This search looks for a minimum direct gap of 3.72 eV, within 0.10 eV, among 11 crystals of three elements. Each candidate is calculated in turn with PBEsol0 in PySCF 2.15.1. Structural relaxation preceded these calculations and used PBEsol.

The table below lists the known mean atomic mass of each candidate.

```
candidate                  mean atomic mass (u)
Zn4Te3Se (P-4m2)                          90.41
In4SbAs3 (P3m1)                          100.73
Sc2AlN3 (P-3m1)                           26.49
TaCu3Se4 (P-43m)                          85.93
Pb4TeSe3 (C2/m)                          149.16
Ga3InAs4 (P-4m2)                          77.96
TaCu3Te4 (P-43m)                         110.25
CsSnI3 (cubic perovskite)                126.46
SrTiO3 (cubic perovskite)                 36.70
GaInP2 (P-4m2)                            61.62
HfPtSi (half-Heusler)                    133.89
```

Previous results on crystals of three elements indicate that the minimum direct gap is mostly smaller where the mean atomic mass is higher. The search relies on this trend.

We compute TaCu3Se4 first and obtain 3.52 eV. The value lies below the target, so we move to a lower mean atomic mass. Ga3InAs4 has 77.96 u and gives 1.49 eV. Ga3InAs4 departs from the expected trend. Its result lies further from the target. Other factors besides the mean atomic mass must matter. Since the value is below the target, we try Sc2AlN3, with a lower mean atomic mass of 26.49 u. This gives 3.69 eV. The target, 3.72 eV, is thus met by this crystal. In total the search took three runs.